The question is which of 14 films that contain manganese has a net spin moment per atom of 1.698 μB, within 0.070 μB. The net spin moment per atom is calculated with PBE in GPAW, one candidate at a time.

Known values of the density of states near the Fermi level from earlier calculations are listed for all candidates.

\begin{tabular}{lrrr}
\hline
candidate & crystal structure & film & DOS within 0.2 eV of the Fermi level (states/eV per atom) \\
\hline
MnNiP(010) & Pnma & 3.4 Å & 0.708 \\
MnNiAs(110) & half-Heusler & 8.0 Å & 0.409 \\
MnPtSb(110) & – & 11 Å, Mn at the surface & 0.404 \\
Mn3P2Te(001) & – & 9 Å, Te at the surface & 0.624 \\
MnFe6(100) & C2/m & 8.9 Å & 1.085 \\
Mn3Ge(0001) & P6\_3/mmc & 4.2 Å & 1.257 \\
Mn2WB4(010) & Immm & 7.7 Å & 0.476 \\
MnZn2Cu(110) & P4/mmm & 5.8 Å & 0.625 \\
MnFe2Ni(110) & Pmmm & 4.1 Å & 1.128 \\
NbMnP(010) & Pnma & 5.4 Å & 0.875 \\
Mn2As(001) & P4/nmm & 19.0 Å & 0.893 \\
MnGaNi2(100) & I4/mmm & 7.6 Å & 0.725 \\
MgMnGe(100) & P4/nmm & 9.7 Å & 0.763 \\
NbMnB2(010) & Amm2 & 6.4 Å & 0.634 \\
\hline
\end{tabular}

Guide for the search: earlier results for films that contain manganese. In these, the net spin moment per atom is mostly larger where the density of states near the Fermi level is higher. The first calculation is for Mn3P2Te(001). The result is 1.013 μB. Too low. The next pick is NbMnP(010), whose density of states near the Fermi level is higher, at 0.875 states/eV per atom. It gives 0.812 μB. With NbMnP(010), the value moved the wrong way. So the density of states near the Fermi level alone does not decide the outcome. Since the value is too low, Mn3Ge(0001) follows. Its density of states near the Fermi level of 1.257 states/eV per atom is higher. The calculation gives 1.722 μB. The condition is fulfilled by this crystal. No further candidates are examined.